The task was to find which of 12 crystals of space group Pmm2 that contain platinum had a density of states near the Fermi level of 0.513 states/eV per atom, within 0.010 states/eV per atom. The density of states near the Fermi level was calculated with PBEsol in SIESTA for one candidate at a time. Before the search, the mean atomic mass of every candidate was already known. The values are listed here.

| candidate | mean atomic mass (u) |
|---|---|
| Mn3NiPdPt | 87.5 |
| Fe3NiPdPt | 88.0 |
| LaPt2GePb | 161.8 |
| Fe2CoNi4Pt | 75.1 |
| Mn2FeCu4Pt | 76.9 |
| Ag3Pt3SnSb | 143.7 |
| LaPt2SiGe | 126.0 |
| FeNi6Pt | 75.4 |
| Zn3Pt3SnSb | 127.7 |
| Zn3Pt3Sn2 | 127.3 |
| LaGaPt2Ge | 134.3 |
| Ga2Hg3Pt3 | 165.8 |

We used a trend seen in earlier results for crystals of space group Pmm2 that contain platinum: a higher mean atomic mass mostly went with a lower density of states near the Fermi level.

The first candidate was Mn2FeCu4Pt, whose density of states near the Fermi level came out at 0.577 states/eV per atom.

The result was above the target, and we moved to a higher mean atomic mass with Mn3NiPdPt (87.5 u), which gave 0.506 states/eV per atom.

With this result close enough to 0.513 states/eV per atom, the search among the crystals was complete.